**Finding the thickness of a film with (100) faces at which ZnHgSe2 (Pna2_1) reaches a target electron affinity**

To find the thickness of a film with (100) faces that brings the electron affinity of ZnHgSe2 (Pna2_1) to 3.8 eV (tolerance 0.1 eV), we ran a series of HSE06 calculations in the unnamed code. Within this study, runs can be made at 3.6, 7.2, 10.7 and 14.3 Å and at no other setting.

Our initial setting of 10.7 Å gives 4.4 eV. To establish a direction after this too-high value, we calculated at 3.6 Å, obtaining 3.8 eV. This lies within the tolerance, and the search for 3.8 eV ended after two runs.